Searching among crystals of space group Pnma that contain oxygen for a crystal with a given minimum direct gap

Here I look among 13 crystals of space group Pnma that contain oxygen for one with a minimum direct gap of 3.94 eV within 0.20 eV, calculating each candidate in turn with HSE06 in VASP. The geometries come from a prior relaxation with PBE.

Below is the mean atomic mass of every candidate, known before the search.

```
candidate,mean atomic mass (u)
GaInO3,46.5
LaScO3,46.4
SrCO3,29.5
AlHO2,15.0
SrZrO3,45.4
VCdAgO4,47.9
TiO2,26.6
BeAl2O4,18.1
ScGaO3,32.5
YCoO3,39.2
Li2HIO,31.6
ScAlO3,24.0
MgCO3,16.9
```

I choose using a trend from earlier results for crystals of space group Pnma that contain oxygen: where the mean atomic mass is higher, the minimum direct gap is mostly smaller.

For MgCO3, my first candidate, I obtain 6.64 eV.

The value is too high, so the next candidate is YCoO3, with a higher mean atomic mass of 39.2 u. It yields 3.15 eV.

The straight line through the last two results crosses the target at a mean atomic mass of about 34.2 u. I therefore calculate ScGaO3 (32.5 u), which gives 5.74 eV.

After three runs, the results and the rule that guided the search place the wanted crystal at a mean atomic mass between 32.5 u and 39.2 u. None of the candidates I have not yet tried has a mean atomic mass in that range, so the search ends without a match. The closest result I obtained was that of YCoO3, at 3.15 eV.